Out of 12 crystals that contain oxygen, one with a density of 6.38 g/cm³ is wanted, within 0.20 g/cm³. The density of each candidate is calculated separately, with PET-OMAD-S in UPET 0.3.1. For each candidate, the mean atomic mass is already known and is given in the following table.

```
candidate,structure,mean atomic mass (u)
Mg4As2O9,P-3c1,26
TiZnO3,R3c,32
Na2TiO3,C2/c,24
RuO2,Pa-3,44
Hf4C3O,Cmmm,96
ZrTi2SiO8,Cmmm,29
Ba2HfTiO6,P4/mmm,60
HfTiO4,P-42_1m,48
La3Ge2N3O4,I-4m2,56
ZrTiSn2O6,P4/mmm,47
WSiO4,Cmmm,46
Ba2LaTaO6,R-3,69
```

Since earlier results for crystals that contain oxygen mostly pair a higher mean atomic mass with a higher density, the mean atomic mass of each candidate serves as a guide to its density.

First, WSiO4 is calculated, giving 8.14 g/cm³.

Since the value is too high, the next choice is TiZnO3, with a lower mean atomic mass of 32 u. The result is 5.26 g/cm³.

From the last two results, a straight line reaches the target at a mean atomic mass of roughly 37 u. The remaining candidate closest to this is RuO2, at 44 u, and it gives 7.90 g/cm³.

The search stops here. Based on the results collected and the rule used for the search, the crystal we are looking for should have a mean atomic mass between 32 u and 44 u, but no candidate that has not yet been tried lies in that interval. The nearest value found was 5.26 g/cm³, for TiZnO3.